Using PBEsol in VASP 6.6.1, we search for the pressure that gives NbVSiN (R3m) a lattice parameter a of 2.957 Å, within 0.002 Å. At settings other than 0, 1.5, 3, 4.5 and 6 GPa, no runs could be done.

At 0 GPa, the first calculation gives 2.984 Å. Up to this point the value was too high. It is known that pressure usually shortens the lattice parameters, so the search moved to 3 GPa and obtained 2.965 Å. A linear estimate based on the last two runs points to about 4.3 GPa. We therefore run at 4.5 GPa, the closest available setting, and obtain 2.956 Å. This is within the tolerance, so the search ended after three runs.